Search over pressure for a target volume per atom of AlInCu2O4 (P2/m)

At which pressure does the volume per atom of AlInCu2O4 (P2/m) reach 11.34 Å³, within 0.02 Å³? LDA calculations in CP2K answer this. The answer is limited to the computed settings, which are 0, 1.5, 3 and 4.5 GPa.

First run: 0 GPa, giving 11.49 Å³. The current result is too high, and pressure lowers the volume per atom. The search therefore moves to 1.5 GPa. This gives 11.38 Å³. Since the last step fell short in the right direction, the search moves on to 4.5 GPa. The result is 11.18 Å³. The target lies between the results at 1.5 GPa and 4.5 GPa, so 3 GPa is next. It gives 11.28 Å³. The search ends without a setting that satisfies the tolerance. The results for the neighbours 1.5 GPa and 3 GPa lie on either side of 11.34 Å³. The better of the two is 1.5 GPa, at 11.38 Å³. Linear interpolation between them suggests a setting of about 2.1 GPa.